Looking among films that contain tantalum for a given density of states near the Fermi level

Among 12 films that contain tantalum, I want the one whose density of states near the Fermi level comes to 0.25 states/eV per atom within 0.03 states/eV per atom. The density of states near the Fermi level is calculated with PBEsol in the unnamed plane-wave code, candidate by candidate.

The mean nearest-neighbour distance of every candidate is known from earlier calculations. I list them here.

```
candidate          crystal structure                     film  mean nearest-neighbour distance (Å)
TaAsP(010)                      C2/m                    5.0 Å                               2.4353
TaWMoP3(11-20)                  P3m1                    8.1 Å                               2.4135
TaGe2(0001)                   P6_222                    9.0 Å                               2.6008
Mg2TaPt3(110)                 P4/mmm                    8.1 Å                               2.7020
TaWMo2(110)                  Heusler                    6.7 Å                               2.6819
TaNbC2(11-20)                  P-6m2                    5.6 Å                               2.0728
Ta3WMo2(010)                    Amm2                    4.8 Å                               2.5428
TaTeS(001)                     I-4m2                    5.2 Å                               2.5114
HfTa2Si3C6(11-20)                  –  10 Å, Hf at the surface                               1.9167
TaW6(001)                       C2/m                   21.1 Å                               2.6907
Ta2NbTe6(010)                   C2/m                    3.6 Å                               2.6635
TaSiC2(11-20)                   P3m1                    4.8 Å                               1.9033
```

My choice follows earlier results for films that contain tantalum, in which a larger mean nearest-neighbour distance mostly came with a higher density of states near the Fermi level. I begin with TaAsP(010) and get 0.69 states/eV per atom. The result is too high. Next is HfTa2Si3C6(11-20), with a mean nearest-neighbour distance of 1.9167 Å, which is smaller. It gives 0.31 states/eV per atom. That is above the target. I move to a smaller mean nearest-neighbour distance and take TaSiC2(11-20) (1.9033 Å), which gives 0.23 states/eV per atom. The search ends with TaSiC2(11-20) at 0.23 states/eV per atom, in three runs.